**Crystals that contain vanadium screened for a given mean nearest-neighbour distance**

The task was to find which of 10 crystals that contain vanadium had a mean nearest-neighbour distance of 2.51 Å, within 0.03 Å. The mean nearest-neighbour distance was calculated with PET-OMat-S in UPET for one candidate at a time.

The table below gives the mean atomic mass of every candidate, which was known beforehand.

| candidate | structure | mean atomic mass (u) |
|---|---|---|
| CaV2As2 | P-3m1 | 58.4 |
| Ti2V2Si3Ge | Fmm2 | 44.3 |
| TiV3Mo8 | P-4m2 | 80.7 |
| HfNbVO6 | Cm | 46.5 |
| ScVSi2 | Pmn2_1 | 38.0 |
| VCo2Pt2Ge | P-6m2 | 105.3 |
| V2N3 | P-3m1 | 28.8 |
| TiVO3 | R3c | 29.4 |
| TiV3O8 | Cm | 27.4 |
| TiVSi4 | P2/c | 35.2 |

Previous results for crystals that contain vanadium pointed to a larger mean nearest-neighbour distance in those with a higher mean atomic mass, and this served as the guide for the search.

The calculation for the first candidate, Ti2V2Si3Ge, gave 2.59 Å. The result was above the target, and we moved to a lower mean atomic mass with TiVSi4 (35.2 u), which gave 2.49 Å. With this result close enough to 2.51 Å, the search among the crystals was complete.